### Finding the share of N replaced by S at which SiGeN2O (P2_1) reaches a target gap between filled and empty levels

Using VASP with PBE+rVV10L, we search for the share of N replaced by S that gives SiGeN2O (P2_1) a gap between filled and empty levels of -0.04 eV, accepting any result within 0.09 eV of this value. The crystal structures were taken from an earlier relaxation with PBEsol. Runs are available at 0, 8.33, 12.5 and 25 % and at no other setting.

We begin at 12.5 %, where the calculation yields 0.22 eV.

The first value is above the target, and to learn which direction to take, we perform a second run at 0 %, where the result is 3.77 eV.

Because the change took the value further from the target, the search turns to 25 %, on the other side, which yields 0.00 eV.

This lies within the tolerance around the target of -0.04 eV, so the search ends here after three runs.